This search asks which biaxial strain in the (0001) plane gives Co5Cu3 (R-3m) a Sommerfeld coefficient of 22.807 mJ/(K²·mol of atoms), to within 0.090 mJ/(K²·mol of atoms). Each step is a PBEsol+DMFT calculation in w2dynamics. A prior relaxation with PBEsol fixes the crystal structures used here. The DMFT results are for the paramagnetic state at 600 K. We can compute the crystal only at 0, +0.75, +1.5 and +2.25 %.

The search opens at 0 % with a result of 21.705 mJ/(K²·mol of atoms).

The search starts at an extreme setting, and the value there is too low. That leaves only one direction to go. Setting +1.5 % comes next and yields 22.819 mJ/(K²·mol of atoms). The value falls inside the tolerance around the target, which ends the search after two runs.